Target: a lattice parameter c of 6.494 Å ± 0.030 Å for Ba3Si6N2O12 (P-3), by adjusting the share of Ba replaced by Sr. Calculations: MACE-MPA-0+D3(BJ), MACE 0.3.16. Only the settings 0, 33.3, 66.7 and 100 % are available for runs.

The first run, at 33.3 %, gives 6.410 Å. This falls short of the target. A run at 66.7 % is needed to see which way to go, and it yields 6.272 Å.

The last two runs, joined by a straight line, point to about 13 %. The closest setting we can use is 0 %, giving 6.551 Å. Between 0 % and 33.3 % there is no further setting, and the target 6.494 Å lies between their results. Neither is within the tolerance. The closest result is 6.551 Å, from 0 %. Interpolating linearly, the target would be met at about 13 %.